### Screening crystals of space group P3_121 for a given mean nearest-neighbour distance

The aim is to find, among 12 crystals of space group P3_121, one with a mean nearest-neighbour distance of 1.591 Å, within 0.060 Å. Candidates are calculated one after the other with PET-OMAD-S in UPET 0.3.1. The candidates and their known mean atomic masses:

```
candidate	mean atomic mass (u)
BeH2	3.68
TiO2	26.62
HgTe	164.09
BPO4	17.63
BeF2	15.67
GeO2	34.88
Al2O3	20.39
B2O3	13.92
Te	127.60
CdTe	120.00
SiO2	20.03
Ga2O3	37.49
```

The choice of the next candidate follows a trend from earlier results for crystals of space group P3_121: where the mean atomic mass is higher, the mean nearest-neighbour distance is mostly larger as well. The search starts with Al2O3, which gives 1.737 Å. The value is too high. The candidate BeH2 has a lower mean atomic mass, 3.68 u, and its result is 1.431 Å. Linear estimate from the last two results: a mean atomic mass of about 12.42 u. The closest remaining candidate is B2O3, at 13.92 u. Result: 1.371 Å. Contrary to the rule of thumb, B2O3 lies further from the target. Factors other than the mean atomic mass play a part. The search goes on. Since the value is below the target, the search moves to a higher mean atomic mass. SiO2, at 20.03 u, yields 1.621 Å. The crystal meets the criterion, so no further candidate is needed. Total: four runs.